The task is to find the biaxial strain in the (010) plane at which the in-plane stress of TaAlO4 (Pbcn) reaches 7.33 GPa, within 0.70 GPa. Each run is a PBEsol calculation in VASP. Runs are available only at the following settings: -1.6, -0.8, +0.8 and +1.6 %.

At +0.8 %, the first run yields 3.53 GPa. It is known that more stretching needs more tensile stress. As the value so far is too low, +1.6 % is the appropriate next setting. It yields 6.92 GPa. The result matches the target 7.33 GPa within the tolerance, so no further runs are needed.